Biaxial strain in the (11-20) plane required for a target volume per atom in KAlSiO4 (P6_3)

Sought: the biaxial strain in the (11-20) plane that gives KAlSiO4 (P6_3) a volume per atom of 13.881 Å³ ± 0.030 Å³. Method: PET-OMAD-S. Program: UPET. Calculations are available only at -3, -2, -1 and 0 %.

An initial calculation at −1 % gives 14.257 Å³.

It is known that stretching a crystal usually gives it more volume. As the value so far is too high, the search continued with −2 %. The result was 14.059 Å³.

By a linear estimate from the two latest runs, the target lies at about −2.9 %. The run is made at −3 %, the nearest possible setting, and gives 13.862 Å³.

This is within the tolerance of the target, and the search ends.